### Pressure required for a target mean nearest-neighbour distance of AlGa (P4/mmm)

The pressure is sought at which AlGa (P4/mmm) has a mean nearest-neighbour distance of 2.785 Å within 0.005 Å. Each run is a PBE calculation in VASP. The choice of setting is restricted to 0, 2, 4, 6 and 8 GPa.

Starting at 0 GPa gives 2.880 Å.
The current value is too high. It is known that pressure usually brings the atoms closer together, so the search moves to 4 GPa and obtains 2.827 Å.
A linear estimate from the last two runs puts the target near 7.2 GPa. The closest setting available is 8 GPa, which gives 2.786 Å.
This meets the target within the tolerance, and no further runs are needed.

All runs described above, in order of execution:

| pressure (GPa) | mean nearest-neighbour distance (Å) |
|---|---|
| 0 | 2.880 |
| 4 | 2.827 |
| 8 | 2.786 |